At which biaxial strain in the (0001) plane does the minimum optical phonon frequency of PtO2 (CdI2 type) reach 478 cm⁻¹, within 2 cm⁻¹? We answer this with PBE+D3(BJ) calculations in VASP. Calculations can be done at 0, +1.2, +2.4 and +3.6 % only.

At 0 %, the first run gives 499 cm⁻¹.

The first run was at an end of the available range, and the result came out too high. This leaves settings on one side only. The next choice is +2.4 %, which gives 479 cm⁻¹. That is close enough to 478 cm⁻¹. No further runs are needed.